Using PBE+D3(BJ) in GPAW 26.7.0, I calculate the formation energy of one candidate at a time until one of 16 crystals that contain tin reaches −1.250 eV/atom, within 0.040 eV/atom.

The table shows the mean nearest-neighbour distance of the candidates, taken from earlier calculations.

```
candidate   structure  mean nearest-neighbour distance (Å)
SnSe2        P6_3/mmc                                2.808
HfPt2SnS8        C2/m                                2.433
SiSn3S8         P-3m1                                2.517
TiSnS4           P3m1                                2.496
CdSn5O6            Pm                                2.173
SnPbS4           P3m1                                2.635
V2Sn3Se8S2       P3m1                                2.599
HfSn2Se4S2         Cm                                2.629
WSnSe4          P-6m2                                2.639
Zr3SnS8         P-3m1                                2.563
TiPtSn2S8        P2/m                                2.451
VSnSe3S          P3m1                                2.566
SnO            Pmn2_1                                2.142
ZrHfSnS6         P3m1                                2.558
NbSn2S6         P-3m1                                2.538
ZrSn4TeSe9       P3m1                                2.733
```

Earlier results on crystals that contain tin link a larger mean nearest-neighbour distance to a higher formation energy in most cases, and I rely on that when picking candidates. I begin the search with SnPbS4 and obtain a formation energy of −0.330 eV/atom. To bring the value down, I go to a crystal with a smaller mean nearest-neighbour distance: CdSn5O6 (2.173 Å). It gives −1.251 eV/atom. This crystal meets the requirement, so no further candidates need to be checked.